## Biaxial strain in the (001) plane needed for a given in-plane stress in ZrTiPb2O6 (Pmm2)

Goal: find the biaxial strain in the (001) plane at which the in-plane stress of ZrTiPb2O6 (Pmm2) reaches 1.305 GPa, within 0.300 GPa. Calculations with PBEsol in Quantum ESPRESSO. The available settings are -1.5, -0.75, +0.75 and +1.5 %, and no others can be run.

Run 1: -0.75 %, result -1.198 GPa.

As more stretching needs more tensile stress, a value that is too low calls for a step toward +1.5 %. That run gives 2.942 GPa.

Drawing a line through the last two results gives about +0.61 %. At +0.75 % the result is 1.426 GPa.

That meets the target of 1.305 GPa within tolerance. Search closed after three runs.